**Finding the strain along [0001] under uniaxial stress that gives Ga2In2SbAs3 (R3m) a target mean nearest-neighbour distance**

The question is which strain along [0001] under uniaxial stress gives Ga2In2SbAs3 (R3m) a mean nearest-neighbour distance of 2.5628 Å, within 0.0010 Å. Runs at several settings with WC in SIESTA answer it. For reference, the available settings are -1.5, -0.75, 0, +0.75 and +1.5 %, and no others.

At -1.5 %, the first calculation yields 2.5507 Å. A value that is too low calls for a change of setting, and stretching a crystal usually moves its atoms apart. The next choice is 0 %, with a result of 2.5629 Å. That is close enough to the target of 2.5628 Å, and the search stops here.